### Biaxial strain in the (001) plane that gives ZrTiSi2Ge2 (F222) the wanted volume per atom

This run series determines the biaxial strain in the (001) plane at which the volume per atom of ZrTiSi2Ge2 (F222) reaches 16.60 Å³, within 0.04 Å³. Each run is a PBE calculation in GPAW. Calculations are restricted to the settings -1.5, -0.75, 0, +0.75 and +1.5 %.

The search starts at 0 %. The result is 16.37 Å³. The current value is too low. It is known that stretching a crystal usually gives it more volume. The search therefore moves to +0.75 %, which gives 16.59 Å³. The result is close enough to the target. The search finishes after two runs.